The search concerns 9 crystals of space group I-4. The aim is to find one with a maximum zone-centre phonon frequency without LO shift of 387 cm⁻¹ ± 20 cm⁻¹, calculating the candidates one at a time with PBE in GPAW 26.7.0. For each candidate, the volume per atom is already available from previous calculations.

\begin{tabular}{lr}
\hline
candidate & volume per atom (Å³) \\
\hline
ScAsO4 & 23.0 \\
In5AsP4 & 26.9 \\
Al5AsP4 & 21.4 \\
BaSrHfSnO6 & 14.3 \\
SiGeS4 & 24.3 \\
K2CdSiSe4 & 31.1 \\
CaGa2Se4 & 27.9 \\
SnCO4 & 13.0 \\
BaSrSnPbO6 & 15.0 \\
\hline
\end{tabular}

Earlier results for crystals of space group I-4 show that those with a larger volume per atom mostly have a lower maximum zone-centre phonon frequency without LO shift. This guides the choice. The calculation for ScAsO4, the first candidate, yields 926 cm⁻¹. A value above the target calls for a larger volume per atom. The choice is K2CdSiSe4, whose volume per atom is 31.1 Å³, and its result is 395 cm⁻¹. The result matches the target of 387 cm⁻¹ within the tolerance. This crystal is the one looked for.